I want to know at which pressure the minimum direct gap of AlInP2 (R3m) reaches 2.452 eV, within 0.008 eV. I answer this with HSE06@PBE calculations in GPAW 26.7.0. Before these calculations I relaxed the structures with PBEsol. The available runs cover 0, 0.5, 1 and 2 GPa and nothing in between.

At 0 GPa the result is 2.392 eV. My first run used a setting at one end of the available range, and the value came out too low. That left only the settings on one side. I ran 1 GPa next, and it gave 2.477 eV.

The linear estimate from the last two points is 0.71 GPa. I take 0.5 GPa as the nearest available setting. It gives 2.435 eV. I found no setting that works. 0.5 GPa and 1 GPa are neighbouring settings, and the target of 2.452 eV lies between their results, but neither result is within the tolerance. The closer one is 0.5 GPa, at 2.435 eV. A straight line between the two results reaches the target at about 0.70 GPa.